Screening of point defects in crystals that contain potassium for a target substitution energy

The task is to find which of 11 point defects in crystals that contain potassium has a substitution energy of 2.53 eV, within 0.20 eV. The substitution energy is calculated for one candidate at a time with MACE-MPA-0 in MACE. Values of change in volume per atom for each candidate, from earlier calculations, are listed below.

<table>
<tr><th>candidate</th><th>crystal structure</th><th>defect</th><th>change in volume (%)</th></tr>
<tr><td>K2TaNbO6</td><td>Fm-3m</td><td>Na-doped, cell of 30 atoms</td><td>-0.6</td></tr>
<tr><td>KZn2BCl2O3</td><td>R32</td><td>S-doped, cell of 36 atoms</td><td>0.4</td></tr>
<tr><td>KNaMg2As2</td><td>Pmm2</td><td>Si-doped, −1.5% biaxial strain in the (100) plane, cell of 24 atoms</td><td>0.4</td></tr>
<tr><td>K2BiSbO6</td><td>R3</td><td>Sn-doped, cell of 40 atoms</td><td>0.3</td></tr>
<tr><td>KMgF3</td><td>cubic perovskite</td><td>Zn-doped, cell of 35 atoms</td><td>0.9</td></tr>
<tr><td>KLaHf2O6</td><td>I-42m</td><td>Na-doped, cell of 40 atoms</td><td>-0.6</td></tr>
<tr><td>KAg2SbS4</td><td>I-42m</td><td>Mn-doped, cell of 32 atoms</td><td>-0.2</td></tr>
<tr><td>KLaTi2O6</td><td>Pmm2</td><td>P-doped, cell of 40 atoms</td><td>4.2</td></tr>
<tr><td>KZnF3</td><td>cubic perovskite</td><td>Ag-doped, cell of 40 atoms</td><td>3.2</td></tr>
<tr><td>K5Te3</td><td>I4/m</td><td>Bi-doped, cell of 32 atoms</td><td>2.1</td></tr>
<tr><td>K</td><td>bcc</td><td>Rb-doped, cell of 32 atoms</td><td>0.6</td></tr>
</table>

The selection uses a trend from earlier results for point defects in crystals that contain potassium: where the change in volume per atom is larger, the substitution energy is mostly higher.

1. First run: Mn-doped KAg2SbS4, with a substitution energy of -0.56 eV.
2. Too low. Moving to a larger change in volume per atom, the next run is Bi-doped K5Te3 (change in volume per atom 2.1 %), with a result of 2.40 eV.

This crystal is the one sought, and the search ends.